The question addressed was at what pressure the lattice parameter a of Zr (hcp) would be 3.2075 Å, with a tolerance of 0.0040 Å. It was answered by a series of PBE calculations in CP2K. Only the settings 0, 1.5, 3 and 4.5 GPa were accessible to the calculations.

The initial setting was 0 GPa, for which 3.2369 Å was obtained. The current value was too high, and because pressure usually shortens the lattice parameters, the search turned to the side this implied. At 3 GPa the result was 3.1997 Å.

Since the target fell between the values at 0 GPa and 3 GPa, an intermediate setting, 1.5 GPa, was chosen next. The result was 3.2179 Å. Between the neighbouring settings 1.5 GPa and 3 GPa the value passed the target of 3.2075 Å, yet both results remained outside the tolerance. Setting 3 GPa gave the closest value, 3.1997 Å, and a straight line through the two results reached the target near 2.4 GPa.